Pressure and the mean nearest-neighbour distance of MgAu (CsCl type)

For MgAu (CsCl type), we look for the pressure at which the mean nearest-neighbour distance equals 2.7897 Å within a tolerance of 0.0060 Å. The answer is found by running PET-MAD-S 1.6 calculations in UPET at several settings. Because runs are possible only at 0, 5, 10 and 15 GPa, any setting outside this list lies beyond what the data set can address.

A first calculation at 0 GPa returns 2.8393 Å. The value so far was too high, and since pressure usually brings the atoms closer together, the search moved to 5 GPa, which gave 2.7862 Å. This is within the tolerance of the target, so the search ended here after two runs.